The question here is which of 16 crystals of space group Cm has a band gap of 2.99 eV, within 0.10 eV. I calculated the band gap for one candidate at a time with r2SCAN in the unnamed plane-wave code. Earlier calculations provide the following values of the volume per atom for the candidates.

```
candidate  volume per atom (Å³)
ScAl3N4                   11.35
Zn7BeO8                   11.07
TiSi3O8                    9.26
Ga3AlAs4                  22.79
Al3BSb4                   26.46
ScAl7N8                   10.87
Ga3BAs4                   20.28
MgZn7O8                   11.80
MgO                       11.00
PtS2                      20.33
RbMgSbO3                  22.18
YAl7N8                    11.28
AlB3P4                    13.75
GaInN2                    13.39
BeSe                      17.20
AlGa3P4                   20.33
```

Among crystals of space group Cm, a larger volume per atom has mostly gone with a smaller band gap in earlier results. This guided the choice of candidates.

I began with AlGa3P4, which gave 1.90 eV.

The value was too low. BeSe has a smaller volume per atom (17.20 Å³) and gave 3.04 eV.

With this result inside the tolerance, this crystal is the one sought, found after two runs.